At what biaxial strain in the (0001) plane is the mean nearest-neighbour distance of ZnSiSbAs (R3m) equal to 2.5298 Å, within 0.0004 Å? We settle this with SevenNet-l3i5 calculations in SevenNet. Calculations can be done at -1, -0.5, 0, +0.5 and +1 % and at no other settings.

At 0 %, the first result is 2.5258 Å. We are too low at the moment. Recall that stretching a crystal usually moves its atoms apart. Following that, we try +0.5 % next, which gives 2.5277 Å. Going by a straight line through the two latest runs, the target sits at about +1.05 %. We run at +1 % and obtain 2.5296 Å. This is within the tolerance, and no further runs are needed.